This section seeks the pressure at which BaSnSO2 (P4/mmm) attains a lattice parameter c of 4.8138 Å, to within 0.0090 Å, using r2SCAN as implemented in the unnamed plane-wave code. Calculations are available only at 0, 2.5, 5 and 10 GPa, so the answer can be given only in terms of these settings.

At 0 GPa, the initial run produces 4.9872 Å. It is established that pressure usually shortens the lattice parameters. As the value found up to this point is too high, the search continued at 2.5 GPa, where the calculation gave 4.9343 Å.

A straight line through the last two runs reaches the target at about 8.2 GPa. The nearest available setting is 10 GPa, which gives 4.8119 Å. The run at 10 GPa, with 4.8119 Å, meets the target of 4.8138 Å, and the search ends after three runs.